We search 11 crystals of space group P2/m that contain molybdenum for a density of states near the Fermi level of 0.79 states/eV per atom, with a tolerance of 0.03 states/eV per atom. Candidates are calculated one by one using r2SCAN in the unnamed code.

The table below lists the volume per atom of each candidate from earlier calculations.

\begin{tabular}{lr}
\hline
candidate & volume per atom (Å³) \\
\hline
HfNbMo2 & 17.42 \\
WMo5 & 15.69 \\
TiNbMo2 & 16.27 \\
NbMo3 & 16.14 \\
ZrNbMo2 & 17.55 \\
TiTaMo2 & 16.29 \\
TaNbMo2 & 16.67 \\
ZrNbMo2N4 & 10.71 \\
ScVMo2 & 16.09 \\
WMo3N4 & 9.98 \\
TiMo3 & 15.62 \\
\hline
\end{tabular}

Among crystals of space group P2/m that contain molybdenum, a larger volume per atom has mostly gone with a higher density of states near the Fermi level in earlier results. The search uses this to choose candidates.

We start with ZrNbMo2N4 and obtain a density of states near the Fermi level of 0.31 states/eV per atom.

The result falls short of the target. We pick a crystal with a larger volume per atom, TiMo3 at 15.62 Å³, and obtain 0.78 states/eV per atom.

With this result the target of 0.79 states/eV per atom is met, and the search among the crystals is complete.